**Finding a target mean nearest-neighbour distance among crystals that contain silicon**

Which of 13 crystals that contain silicon has a mean nearest-neighbour distance of 1.8435 Å, within 0.0300 Å? I calculated the mean nearest-neighbour distance with MACE-MPA-0 in MACE 0.3.16, one candidate at a time. For all candidates, the mean atomic mass was known beforehand. It is listed here.

| candidate | structure | mean atomic mass (u) |
|---|---|---|
| Ba4Si3GeO12 | P1 | 44.9 |
| MoSiN2 | R-3m | 38.0 |
| SrTaRu2Si2 | P4mm | 87.8 |
| Ti2Ni2SiGe | P2_1/m | 52.3 |
| MgSiO3 | Cm | 20.1 |
| MoSi2 | I4/mmm | 50.7 |
| ZrHfTi6Si8 | Cmmm | 48.8 |
| CoSi | NiAs type | 43.5 |
| ZrSi | Cmmm | 59.7 |
| VPdPt2Si2Ge2 | Pm | 93.6 |
| ZrW3Si4Ge | Cm | 92.0 |
| HfSiGe2O6 | P4/mmm | 44.8 |
| Si3GeSn4O16 | Immm | 37.0 |

I relied on a trend seen in earlier results for crystals that contain silicon: where the mean atomic mass is higher, the mean nearest-neighbour distance is mostly larger as well.

A first run for MoSi2 gives 2.6103 Å.

Since the result is too high, the next candidate has a lower mean atomic mass. I chose MgSiO3 (20.1 u), which gives 1.7574 Å.

Since the result is too low, the next candidate has a higher mean atomic mass. I chose Si3GeSn4O16 (37.0 u), which gives 1.8657 Å.

This is the crystal sought, with a value that matches 1.8435 Å within the tolerance.